# Screening crystals that contain selenium for a target mean nearest-neighbour distance

Task: among 14 crystals that contain selenium, find one with a mean nearest-neighbour distance of 2.612 Å, within 0.030 Å. Method: LDA. Program: CP2K. One candidate per run.

The table gives the known mean atomic mass of each candidate.

| candidate | mean atomic mass (u) |
|---|---|
| SnSeS (P6_3mc) | 76.6 |
| SiSeS (Ima2) | 46.4 |
| InSe (P6_3/mmc) | 96.9 |
| Sn4SeS3 (Cmmm) | 81.2 |
| CoSe (NiAs type) | 69.0 |
| ZrSe2 (CdI2 type) | 83.1 |
| Ca2TeSe (R3m) | 71.7 |
| Hg4SnTe4Se (R3m) | 151.0 |
| Zn4TeSe2S (I-42m) | 72.4 |
| Hg2SeS (Cm) | 128.1 |
| HgPb5TeSe5 (P3m1) | 146.6 |
| MgCu2SiSe2S2 (Fmm2) | 50.2 |
| Al3GaSe6 (Cm) | 62.4 |
| Sn4Pb2Te3Se3 (P2/m) | 125.7 |

Guide for the search: in earlier results for crystals that contain selenium, the mean nearest-neighbour distance is mostly larger where the mean atomic mass is higher.

Al3GaSe6 is calculated first. The mean nearest-neighbour distance is 2.422 Å.

The last result is too low, so the search moves to a higher mean atomic mass. ZrSe2 (83.1 u) gives 2.657 Å.

A straight line through the last two results puts the target at a mean atomic mass of about 79.1 u. Of the candidates left, Sn4SeS3 comes nearest with 81.2 u, and it gives 2.854 Å.

Sn4SeS3 moved the value away from the target, against the rule of thumb. The mean atomic mass alone does not decide the result. The search continues. Since the result is above the target, I picked CoSe, with a lower mean atomic mass of 69.0 u. Its result is 2.403 Å.

A linear estimate places the target near a mean atomic mass of 74.7 u. The next candidate is SnSeS (76.6 u), the closest of those remaining, with a result of 2.617 Å.

It meets the target of 2.612 Å within the tolerance. The search stops after five runs.